### Determination of the pressure that gives AlAs (zinc blende) a prescribed mean nearest-neighbour distance

Calculations with PBEsol in Quantum ESPRESSO are used to find the pressure at which the mean nearest-neighbour distance of AlAs (zinc blende) comes to 2.439 Å, allowing a deviation of 0.003 Å. It should be understood that results can be obtained solely at 0, 2, 4 and 6 GPa.

The search begins at 0 GPa, where the value obtained is 2.459 Å. The next run uses 2 GPa and gives 2.438 Å. This setting was chosen because the value so far was too high, and pressure usually brings the atoms closer together.

The result is thus close enough to the target, and the search is complete after two runs. Exactly 2.439 Å would, on interpolation between the runs, correspond to a setting of about 1.90 GPa.